Exercise: at which biaxial strain in the (010) plane does the in-plane stress of TaAlO4 (Pbcn) reach 3.345 GPa, within 0.600 GPa? We answer this with calculations using MACE-MPA-0 in MACE. The runs can be done at -1.6, -0.8, +0.8 and +1.6 %. No other settings are possible.

First, a run at -0.8 %. This gives -3.264 GPa. We have a value that is too low. It is known that more stretching needs more tensile stress. This points to +0.8 % as the next setting. That run gives 3.133 GPa. That is within the tolerance, and no further run is needed.